We look for a crystal with a band gap of 2.138 eV, give or take 0.100 eV, among 13 crystals of space group P-4m2. Each candidate is calculated in turn with r2SCAN+D3(BJ)-ATM in the unnamed plane-wave code.

We start from results that are already available. Earlier calculations give the following values of formation energy for the candidates.

```
candidate   formation energy (eV/atom)
Zn3CdTe4                        -0.532
Mg2SeS                          -1.577
CdHg3Te4                        -0.262
InCuTe2                         -0.340
In2PN                           -0.083
Mg3CdTe4                        -0.913
Al3CuP2Se2                      -0.729
LaNbO4                          -3.077
CuInS2                          -0.694
ScNbO4                          -3.258
LuNbO4                          -3.250
YNbO4                           -3.247
Zn2SeS                          -0.924
```

In crystals of space group P-4m2, as earlier results show, the band gap mostly decreases as the formation energy becomes higher. This served as our guide in the search. The first candidate is In2PN, and its band gap comes out as 0.000 eV. To bring the value up, we take LaNbO4, which has a lower formation energy (-3.077 eV/atom). This gives 1.747 eV. Since the value is too low, the next choice is ScNbO4, with a lower formation energy of -3.258 eV/atom. Its result is 2.293 eV. To bring the value down, we take YNbO4, which has a higher formation energy (-3.247 eV/atom). This gives 2.088 eV. This is the crystal we were looking for, so the search ends here.